### Finding the strain along [0001] under uniaxial stress that gives NiO2 (CdI2 type) a target minimum direct gap

Target: a minimum direct gap of 1.176 eV for NiO2 (CdI2 type), within 0.006 eV. I vary the strain along [0001] under uniaxial stress and calculate with PBEsol, using Elk 10.4.9. The geometries come from an earlier HSE06+D3 relaxation. Runs are possible at -3, -1.5, 0, +1.5 and +3 % only.

The first run, at -3 %, gives 1.146 eV. Since the first run sat at an extreme setting and gave too low a value, only one direction is left to search. The next run used 0 %. It gave 1.205 eV. A straight line through the last two runs reaches the target at about -1.5 %. The nearest setting available is -1.5 %, which gives 1.177 eV. This result is within the tolerance, so no further runs are needed.